# A search of crystals of space group P3m1 for a given elastic constant C44

Calculations with PBE+D3(BJ) in CP2K 2026.2 are used to search 10 crystals of space group P3m1 for one with an elastic constant C44 of 25.5 GPa, within 1.0 GPa. Only one candidate is calculated at a time. Earlier calculations provide the formation energy for every candidate, as given in the following table.

\begin{tabular}{lr}
\hline
candidate & formation energy (eV/atom) \\
\hline
GeSeS & -0.2503 \\
LaInTe3 & -0.8482 \\
In3AsP2 & -0.2059 \\
Cd2AsCl & -0.3518 \\
AlIn2As3 & -0.2393 \\
ZnCd2SeS2 & -0.6759 \\
InBSbN & 0.1442 \\
Ge3C & 0.5444 \\
Al3AsP2 & -0.5562 \\
ZnHgSe2 & -0.3833 \\
\hline
\end{tabular}

Earlier results for crystals of space group P3m1 show a tendency for a higher formation energy to go with a higher elastic constant C44, and this tendency guides the search.

For LaInTe3, taken first, the elastic constant C44 comes out as 10.1 GPa. The value lies below the target. A candidate with a higher formation energy is therefore needed, and ZnHgSe2, with -0.3833 eV/atom, is calculated, giving 15.0 GPa. This is too low, so a crystal with a higher formation energy is taken next: In3AsP2, whose formation energy is -0.2059 eV/atom. It gives 25.2 GPa. This result is within the tolerance of the target, so the search among the crystals is complete.